For AlGa3In2N6 (P31m), we look for the strain along [1-100] under uniaxial stress at which the mean nearest-neighbour distance comes to 1.960 Å, allowing a deviation of 0.001 Å. Each run uses PET-OMat-S+D3(BJ) in UPET. Calculations are available only at the following settings: -3, -1.5, 0, +1.5 and +3 %.

We begin at 0 % and obtain 1.956 Å.

The value so far is too low. Because stretching a crystal usually moves its atoms apart, the next setting should lie on the side this indicates, so we try +1.5 %. It gives 1.958 Å.

Drawing a straight line through the last two points gives an estimate of about +3.0 %. We run the nearest setting, +3 %, and get 1.960 Å.

We have reached the target of 1.960 Å within the tolerance, so we stop.

Gathered in one place, the runs of this exercise are listed below in the sequence in which they were made.

```
strain (%),mean nearest-neighbour distance (Å)
0,1.956
1.5,1.958
3,1.960
```